**Which of the films that contain oxygen has the wanted electron affinity**

Using PBE in CP2K, candidates among 16 films that contain oxygen are calculated one by one until one has an electron affinity within 0.2 eV of 4.5 eV. The crystal structures were relaxed beforehand with another method, LDA. Given data: the band gap of every candidate, taken from earlier calculations.

| candidate | crystal structure | film | band gap (eV) |
|---|---|---|---|
| AgTcO4(001) | I4_1/a | 8.3 Å | 1.115 |
| NaCNO(11-20) | R3m | 3.5 Å | 5.034 |
| Li3AlGa2O6(100) | C2/m | 12.9 Å | 2.231 |
| NaNbO3(11-20) | R3c | 8.1 Å | 2.902 |
| Al2CO(11-20) | P-6m2 | 6.9 Å | 2.704 |
| TiSiO4(010) | Cmmm | 9.4 Å | 0.585 |
| TiZnMoO6(010) | Cm | 3.7 Å | 2.864 |
| ZrSiO4(110) | I4_1/amd | 9.3 Å | 4.394 |
| MgSiO3(10-11) | R-3 | 15.6 Å | 3.511 |
| MgGeO3(11-20) | R-3 | 7.4 Å | 2.769 |
| MgZn2O3(11-20) | P3m1 | 8.0 Å | 1.758 |
| MgSnO3(0001) | R-3 | 18.6 Å | 3.126 |
| LaLuO3(100) | Pnma | 11.8 Å | 3.143 |
| MgTi2O5(001) | Cmcm | 9.9 Å | 2.291 |
| RbScO2(11-20) | R-3m | 9.6 Å | 2.414 |
| SrTiO3(100) | I4/mcm | 5.4 Å | 3.277 |

Guide for the choice: in earlier results for films that contain oxygen, the electron affinity is mostly smaller where the band gap is larger. The first candidate is NaCNO(11-20), with an electron affinity of 1.6 eV. To bring the value up, NaNbO3(11-20) is taken next, since its band gap is smaller (2.902 eV). The result is 4.3 eV. Since this result meets the target within the tolerance, this crystal is the answer.